Which strain along [001] under uniaxial stress gives Si8Ge3C5 (Cm) a transverse strain of -0.30 %? We accept any result within 0.07 %. To find out, we run PET-OMat-S calculations in UPET. Only the following settings can be chosen for a run: -2.4, -1.2, +1.2 and +2.4 %.

We begin at -2.4 %. The first run gives 0.68 %. The current value is too high. Here the physics helps, since a crystal that is stretched in one direction usually shrinks across it. The next setting is therefore +1.2 %. It gives -0.33 %. This result is within the tolerance. No more runs are needed. We can also estimate the exact setting. Interpolating between the runs, exactly -0.30 % is reached at about +1.09 %.